**Which of the crystals of space group F-43m that contain iridium has the target effective hole mass?**

We look for a crystal with an effective hole mass of 0.605 mₑ, give or take 0.010 mₑ, among 9 crystals of space group F-43m that contain iridium. The effective hole mass is computed for one candidate after another, with r2SCAN in VASP 6.6.1.

For each candidate, the minimum direct gap from earlier calculations is as follows.

| candidate | minimum direct gap (eV) |
|---|---|
| TiMnIrGe | 0.8 |
| HfMnIrGe | 0.5 |
| TiZnGaIr | 0.7 |
| SrTiGaIr | 1.1 |
| MgTiGaIr | 1.4 |
| MgZrTlIr | 1.3 |
| ZrMnIrGe | 0.8 |
| MgZrAlIr | 1.7 |
| MgZrInIr | 1.5 |

Past results for crystals of space group F-43m that contain iridium point the way: a larger minimum direct gap has mostly come with a larger effective hole mass, and the choice follows from that.

We start with ZrMnIrGe, which gives an effective hole mass of 0.312 mₑ. That is too low, so a crystal with a larger minimum direct gap is next: MgZrAlIr, whose minimum direct gap is 1.7 eV. It gives 0.602 mₑ. With that, the crystal we were after is found, after two runs.